Question: which of 10 crystals of space group P4/mmm has a formation energy of -1.716 eV/atom, within 0.100 eV/atom? Method: PBEsol in the unnamed plane-wave code, one candidate per run.

Below is the mean nearest-neighbour distance for every candidate. These values were calculated earlier.

| candidate | mean nearest-neighbour distance (Å) |
|---|---|
| VCoSi2 | 2.48 |
| Ce3HfO8 | 2.29 |
| Al5Mo3 | 2.68 |
| SrMgF4 | 2.27 |
| CoPt | 2.63 |
| Ba2InPO6 | 2.04 |
| La6MgZn | 3.44 |
| Th2SiGeTe2 | 3.05 |
| TaAl2Rh | 2.75 |
| GaAlSb2 | 2.84 |

Within crystals of space group P4/mmm, the formation energy is mostly higher where the mean nearest-neighbour distance is larger. Earlier results show this trend. It guides which candidate comes next.

The search starts with SrMgF4. The result is -3.579 eV/atom. The result is below the target. The next candidate should have a larger mean nearest-neighbour distance. GaAlSb2, at 2.84 Å, gives 0.026 eV/atom. Linear estimate from the last two results: mean nearest-neighbour distance of about 2.56 Å. Nearest remaining candidate: CoPt, at 2.63 Å. Result: -0.071 eV/atom. The result is above the target. The next candidate should have a smaller mean nearest-neighbour distance. Ce3HfO8, at 2.29 Å, gives -3.464 eV/atom. A straight line through the last two results puts the target at a mean nearest-neighbour distance of about 2.47 Å. Of the candidates left, VCoSi2 comes nearest, with 2.48 Å. It gives -0.435 eV/atom. This search ends with no crystal found. It used five runs. The wanted mean nearest-neighbour distance is expected between 2.29 Å and 2.48 Å, based on the results and the search rule. The candidates not yet computed all fall outside that range. The best result is -0.435 eV/atom, obtained for VCoSi2.